**Search for a specified Young's modulus among crystals that contain niobium**

The objective is to find, among 11 crystals that contain niobium, a crystal whose Young's modulus is 209 GPa within 10 GPa. Each candidate is calculated separately with PET-OMAD-S in UPET 0.3.1. The candidates and their formation energy, as obtained in earlier calculations, are listed in the table below.

```
candidate	formation energy (eV/atom)
NbW3Si7Ge (I4mm)	-0.42
Zr2Ti4NbN7 (R-3m)	-1.83
ZrNb2 (Fmmm)	0.06
Ti2NbN2 (R3m)	-1.53
NbAl5 (P6_322)	-0.23
TaNb2VAs2P2 (Pmn2_1)	-0.84
TaNbRu2 (P4/mmm)	-0.26
Ta2NbCN2 (Pm)	-0.96
TaNbAl6 (Cmmm)	-0.37
HfNbSi4 (F222)	-0.63
TaNb (P2_1/m)	0.00
```

Previous results for crystals that contain niobium suggest that a higher formation energy is mostly accompanied by a lower Young's modulus. The next candidate is chosen on this basis.

The first candidate is NbW3Si7Ge, whose Young's modulus comes out as 364 GPa.

With the result too high, a candidate with a higher formation energy is selected, namely ZrNb2 at 0.06 eV/atom. It yields 57 GPa.

Drawing a straight line through the two most recent results gives a formation energy of roughly −0.18 eV/atom. Among those left, NbAl5 (−0.23 eV/atom) is nearest and yields 195 GPa.

Using a linear estimate from the last two results, the target corresponds to a formation energy of about −0.26 eV/atom. TaNbRu2 is closest with −0.26 eV/atom, and its calculation yields 205 GPa.

This is the crystal in question, and no further candidates are examined.